### Biaxial strain in the (001) plane and the density of NaLiCl2 (P4/mmm): locating a target value

We want the density of NaLiCl2 (P4/mmm) to be 2.203 g/cm³, within 0.010 g/cm³. The question is which biaxial strain in the (001) plane gives this. Calculations with PET-MAD-S 1.6 in UPET answer it. The runs can be done at -4.5, -3, -1.5 and 0 %. No other settings are possible.

At 0 %, the first calculation gives 2.132 g/cm³.
We have a value that is too low. It is known that stretching a crystal usually lowers its density. This points to -3 % as the next setting. That run gives 2.231 g/cm³.
Draw a straight line through the last two results. It meets the target near -2.2 %. We run at -1.5 %, the closest setting. The result is 2.181 g/cm³.
The settings -3 % and -1.5 % are neighbours. The target 2.203 g/cm³ lies between their results, but neither result is within the tolerance. The closest is -1.5 %, with 2.181 g/cm³. A straight line between the two results reaches the target at about -2.2 %.